The density of crystals that contain phosphorus: finding a match to a target

Which of 12 crystals that contain phosphorus has a density of 3.4 g/cm³, within 0.1 g/cm³? The density is calculated with PET-OMAD-S in UPET 0.3.1, one candidate at a time. The candidates and their known mean atomic mass are as follows:

| candidate | structure | mean atomic mass (u) |
|---|---|---|
| AlGaIn2P4 | Amm2 | 56.3 |
| Rb4HgP2 | R-3m | 86.3 |
| Al8SbAs6P | Pmm2 | 51.1 |
| Al2Ga3P5 | Cm | 41.8 |
| NaCaP | P-62m | 31.3 |
| Ga4In3P7 | R3m | 60.0 |
| InB5P6 | Cm | 29.6 |
| Nb4AsP3 | Pmm2 | 67.4 |
| In8As4P3N | R3m | 82.8 |
| GaB5P6 | Cm | 25.8 |
| AlGa2SbP4 | Amm2 | 51.5 |
| AlB5P6 | Cm | 22.2 |

The choice is guided by earlier results for crystals that contain phosphorus: where the mean atomic mass is higher, the density is mostly higher as well.

For Ga4In3P7, the first candidate, the density is 4.5 g/cm³.

This is above the target. A candidate with a lower mean atomic mass should help, and NaCaP has one, at 31.3 u. Its result is 2.3 g/cm³.

Through the last two results, a straight line meets the target near a mean atomic mass of 45.6 u. Al2Ga3P5, with 41.8 u, is closest of those left and gives 3.4 g/cm³.

That meets the target of 3.4 g/cm³, and the search stops after three runs.